**Tuning the density of WB (Cmcm) by strain along [001] under uniaxial stress**

Goal: find the strain along [001] under uniaxial stress that brings the density of WB (Cmcm) to 15.632 g/cm³ within 0.010 g/cm³, using r2SCAN calculations in VASP. Only the following settings can be run: -1.5, -0.75, 0, +0.75 and +1.5 %.

The first run, at 0 %, gives 15.577 g/cm³. The value so far is too low. Since stretching a crystal usually lowers its density, I moved to -1.5 %, which gave 15.669 g/cm³. A linear estimate from the last two points puts the target near -0.90 %. I ran the closest setting, -0.75 %, and got 15.625 g/cm³. The result is within tolerance of the target, so no further runs are needed. Total: three runs.

All runs from the steps above appear below in chronological order.

| strain (%) | density (g/cm³) |
|---|---|
| 0 | 15.577 |
| -1.5 | 15.669 |
| -0.75 | 15.625 |